Target minimum direct gap of ZrTiPb2O6 (P4mm): scan over biaxial strain in the (001) plane

At which biaxial strain in the (001) plane does the minimum direct gap of ZrTiPb2O6 (P4mm) come to 2.85 eV, within 0.01 eV? Runs with revPBE in GPAW 26.7.0 were made to find out. These calculations used structures relaxed previously with PBE. No runs were possible between or beyond the listed settings, which were -3, -2, -1 and 0 %.

A first run at 0 % gave 2.94 eV. With the first run already at the end of the available settings and its result too high, only one side was left to search. The run at -2 % followed and gave 2.88 eV.

A straight line through the last two runs reached the target at about -3.0 %. The nearest setting available, -3 %, gave 2.85 eV. With this the target was reached within the tolerance. The search took three runs in total.